### Sifting through crystals that contain lead in pursuit of a given minimum direct gap

We look for a crystal with a minimum direct gap of 6.570 eV, within 0.200 eV, among 10 crystals that contain lead, calculating one candidate after another with GLLB-SC in GPAW. The structures used here come from an earlier relaxation with PBEsol, a different method from the one used for the values. The mean atomic mass of each candidate is already known, and is listed below.

```
candidate           mean atomic mass (u)
PbTiO3 (Amm2)                      60.61
HfTiPb2O6 (I4/m)                   73.68
BaPbS2 (R-3m)                     102.16
TaPb2BiO6 (C2/m)                   90.03
GePbSeS3 (P1)                      75.83
Pb2P2O7 (P2_1/c)                   53.49
Mg2Zn3PbTe6 (P3m1)                101.46
WGePbO6 (P2)                       62.18
Pb3TeSeS (P3m1)                   143.37
SnPbO3 (I4/m)                      74.78
```

Among crystals that contain lead, a higher mean atomic mass has usually gone together with a smaller minimum direct gap. That pattern steers the search. We start with WGePbO6, which gives 5.340 eV. The last result is too low. Going to a lower mean atomic mass means Pb2P2O7, with 53.49 u, and its result is 6.476 eV. With that result, the search has found its crystal, after two runs.